The target for W2Te3Se (single layer) is a minimum direct gap of 1.13 eV, within 0.01 eV. The setting to find is the strain along the line at right angles to a shortest lattice vector under uniaxial stress, and PBE calculations in GPAW are used for it. Only a fixed set of settings can be run here: 0, +0.75, +1.5 and +3 %.

A first run at 0 % comes out at 1.16 eV.

We started at the end of the range, and the result came out too high. That leaves settings on one side only. Next is +0.75 %, which gives 1.13 eV.

Good enough. The search is finished.